# Selecting from crystals of space group P3m1 by maximum zone-centre phonon frequency without LO shift

The aim is to find, among 14 crystals of space group P3m1, one with a maximum zone-centre phonon frequency without LO shift of 229.31 cm⁻¹, within 20.00 cm⁻¹. Candidates are calculated one after another with PET-OMat-S in UPET.

The mean atomic mass is already known for every candidate:

| candidate | mean atomic mass (u) |
|---|---|
| ZnCd2SeS2 | 72.22 |
| Ge5Pb3 | 123.09 |
| Al2Cu3Ag | 58.75 |
| ZrSi2GeO8 | 29.00 |
| Mg2ZnCdTe4 | 92.10 |
| Zn4TeSe2S | 72.39 |
| Ta3NbC2 | 109.96 |
| Mg8Te3Se4S | 57.82 |
| MnCrSeS | 54.49 |
| AlGa2N3 | 34.74 |
| CuAgRu | 90.83 |
| TiNbVN3 | 38.96 |
| ScAlSb2 | 78.86 |
| InB2AsP2 | 45.55 |

Earlier results for crystals of space group P3m1 show that those with a higher mean atomic mass mostly have a lower maximum zone-centre phonon frequency without LO shift. This guides the choice of the next candidate.

1. The search starts with TiNbVN3, which gives 567.51 cm⁻¹.
2. Too high. The search moves to a higher mean atomic mass and takes Zn4TeSe2S (72.39 u). Its result is 295.09 cm⁻¹.
3. A straight line through the last two results puts the target at a mean atomic mass of about 80.46 u. Of the remaining candidates, ScAlSb2 comes nearest, with 78.86 u, and gives 287.03 cm⁻¹.
4. Since the value is too high, CuAgRu is chosen next for its higher mean atomic mass, 90.83 u. It gives 221.40 cm⁻¹.

With 221.40 cm⁻¹, CuAgRu meets the target. In total, four runs were made.